Sought: the pressure that gives TiCoGe (P-62m) a maximum atomic spin moment of 0.94 μB ± 0.01 μB. Method: MS1. Program: VASP. Structures: relaxed with r2SCAN prior to the calculations reported here. Calculations are available only at 0, 2.5, 5 and 10 GPa.

Run 1: 0 GPa, result 1.10 μB.

Run 1 was placed at a boundary setting and returned a value above the target. All remaining candidates lie on one side of it. The next run, at 2.5 GPa, returned 0.94 μB.

The deviation from the target 0.94 μB is within the tolerance, so the search stops here.